The task is to locate the pressure at which NiSi (Pmmn) reaches a lattice parameter a of 2.91 Å, with a tolerance of 0.01 Å. Calculations were done with PBE in VASP. Runs are available only at 0, 4, 8 and 12 GPa.

The first run, at 0 GPa, gives 3.03 Å. So far the value is too high, and pressure usually shortens the lattice parameters. On that basis 4 GPa is next. Outcome: 2.98 Å. A straight line through the last two runs reaches the target at about 9.6 GPa. The nearest available setting is 8 GPa, which gives 2.94 Å. The next setting comes from a straight line through the last two runs, which hits the target at roughly 11.0 GPa. Nearest available is 12 GPa, with 2.91 Å. Since this is within tolerance, the search ends after four runs.

The table below gives every run from this memo, in order of execution.

```
pressure (GPa),a (Å)
0,3.03
4,2.98
8,2.94
12,2.91
```